**A crystal with a set Debye temperature among crystals of space group I4mm**

Search among 13 crystals of space group I4mm for a Debye temperature of 278.54 K within 20.00 K, calculating one candidate at a time with PBEsol in VASP.

The table gives the mean nearest-neighbour distance of each candidate, taken from earlier calculations.

```json
[
  {"candidate": "Al2NiAgRu", "mean nearest-neighbour distance (Å)": 2.5352},
  {"candidate": "Cs2SnBrCl5", "mean nearest-neighbour distance (Å)": 2.7428},
  {"candidate": "Cs2AgBiI5Br", "mean nearest-neighbour distance (Å)": 3.1308},
  {"candidate": "K3NaMg4Sb4", "mean nearest-neighbour distance (Å)": 3.1115},
  {"candidate": "Cs2TeBrCl5", "mean nearest-neighbour distance (Å)": 2.8219},
  {"candidate": "Hf2NbCN2", "mean nearest-neighbour distance (Å)": 2.2171},
  {"candidate": "K4Li4SeS3", "mean nearest-neighbour distance (Å)": 2.7418},
  {"candidate": "K4Li4Se3S", "mean nearest-neighbour distance (Å)": 2.7891},
  {"candidate": "Nb2V2Si4As3P", "mean nearest-neighbour distance (Å)": 2.5294},
  {"candidate": "TaNbVC3", "mean nearest-neighbour distance (Å)": 2.1252},
  {"candidate": "LaGa3Pt", "mean nearest-neighbour distance (Å)": 2.6178},
  {"candidate": "K4Mg4Sb3As", "mean nearest-neighbour distance (Å)": 3.0484},
  {"candidate": "ZrHfZn", "mean nearest-neighbour distance (Å)": 2.8723}
]
```

In earlier results for crystals of space group I4mm, the Debye temperature is mostly lower when the mean nearest-neighbour distance is larger. This is used to pick candidates.

Start with Cs2AgBiI5Br. Its Debye temperature is 124.38 K.

The value lies below the target, and a candidate with a smaller mean nearest-neighbour distance is taken: ZrHfZn (2.8723 Å), which gives 273.98 K.

This crystal meets the target of 278.54 K within tolerance. Search ends.